# Candidates among crystals of space group I4/mmm that contain nitrogen for a required density of states near the Fermi level

The task is to find, among 16 crystals of space group I4/mmm that contain nitrogen, one whose density of states near the Fermi level equals 0.423 states/eV per atom within 0.010 states/eV per atom. Each candidate is calculated in turn with the unnamed code at the HSE06 level. The table below lists the candidates together with their mean nearest-neighbour distance, as obtained in earlier calculations.

| candidate | mean nearest-neighbour distance (Å) |
|---|---|
| HfNb3N4 | 2.206 |
| Zr4CN2 | 2.258 |
| Ti4CN3 | 2.089 |
| LaN2 | 1.680 |
| Hf4CN2 | 2.237 |
| Hf4CN3 | 2.257 |
| Zr4CN3 | 2.280 |
| ZrNb2CN2 | 2.190 |
| HfMo3N4 | 2.146 |
| Hf3C2N | 2.290 |
| Ti4CN2 | 2.063 |
| Ti3C2N | 2.125 |
| Nb2VCN2 | 2.077 |
| HfTi3N4 | 2.136 |
| Zr3C2N | 2.313 |
| Nb2MoCN2 | 2.121 |

In earlier results for crystals of space group I4/mmm that contain nitrogen, the mean nearest-neighbour distance and the density of states near the Fermi level mostly change in opposite directions: a larger mean nearest-neighbour distance is accompanied by a lower density of states near the Fermi level. The choice of candidates follows this trend.

1. The search is begun with Ti3C2N, for which 0.189 states/eV per atom is obtained.
2. As the value lies below the target, LaN2 is selected, having a smaller mean nearest-neighbour distance of 1.680 Å. It gives 0.506 states/eV per atom.
3. Too high a value calls for a larger mean nearest-neighbour distance, and Ti4CN2, with 2.063 Å, is calculated next, yielding 0.427 states/eV per atom.

This crystal is accordingly taken as the one that was looked for, and no further crystals are examined.